Which of these 13 crystals that contain tellurium has a mean nearest-neighbour distance of 2.571 Å, give or take 0.020 Å? We go through them one by one, computing the mean nearest-neighbour distance with PBE in GPAW 26.7.0.

Each candidate's mean atomic mass is already available, as listed here:

| candidate | structure | mean atomic mass (u) |
|---|---|---|
| Zn2TeSe | Amm2 | 84.33 |
| ZrSnTe | P4/nmm | 112.51 |
| In2Cu2Te2SeS | P1 | 90.37 |
| Be2Cd2TeS3 | P3m1 | 58.33 |
| GeSnTe2 | Fd-3m | 111.63 |
| MgZn2TeSe2 | P3m1 | 73.43 |
| Cd5Pb3Te8 | Cm | 137.78 |
| Ag2HgSiTe4 | I-42m | 119.35 |
| ZnCd3Hg2Te6 | P3m1 | 130.78 |
| Cd2TeS | P-4m2 | 96.12 |
| ZnCuTe2 | Pmc2_1 | 96.03 |
| InGeBiTe4 | P2 | 129.55 |
| CdTe | NiAs type | 120.00 |

For crystals that contain tellurium, earlier results show that the mean atomic mass and the mean nearest-neighbour distance mostly rise together, with a higher mean atomic mass going along with a larger mean nearest-neighbour distance, and that guides the search.

We start with InGeBiTe4, and its mean nearest-neighbour distance comes out as 2.844 Å. The value lies above the target. A crystal with a lower mean atomic mass should help, so Cd2TeS (96.12 u) is next, giving 2.661 Å. A straight line through the last two results puts the target at a mean atomic mass of about 79.68 u. Among the candidates left, Zn2TeSe comes nearest with 84.33 u, and it gives 2.562 Å. So this is the crystal we were looking for.